We search for the biaxial strain in the (0001) plane that brings the mean nearest-neighbour distance of MoB2 (P6/mmm) to 1.9580 Å, with a tolerance of 0.0020 Å. Each run uses PBEsol in GPAW 26.7.0. The choice of settings is limited to -3, -2, -1 and 0 %.

We start at -2 % and obtain 1.9351 Å. The value so far is too low. Since stretching a crystal usually moves its atoms apart, the next run uses 0 %. It gives 1.9588 Å. This falls within the tolerance. The search is complete after two runs.